At which pressure does the volume per atom of CoNiRuSi6 (P3m1) equal 13.647 Å³, within 0.020 Å³? The question is answered by PBE calculations in VASP. Calculations can be carried out only at the following settings: 0, 1.5, 3 and 4.5 GPa.

A first calculation at 3 GPa gives a value of 13.511 Å³. At this stage the result was too low. It is known that pressure lowers the volume per atom. Accordingly, the search moved to 0 GPa, where the calculated value was 13.767 Å³. Drawing a straight line through the two latest results gives about 1.4 GPa for the target. The run is made at 1.5 GPa, the nearest available setting, and yields 13.636 Å³. As this is within the tolerance of the target value, no further runs were made. The search required three runs.

The following table gives all runs in order of execution.

```
pressure (GPa)	volume per atom (Å³)
3	13.511
0	13.767
1.5	13.636
```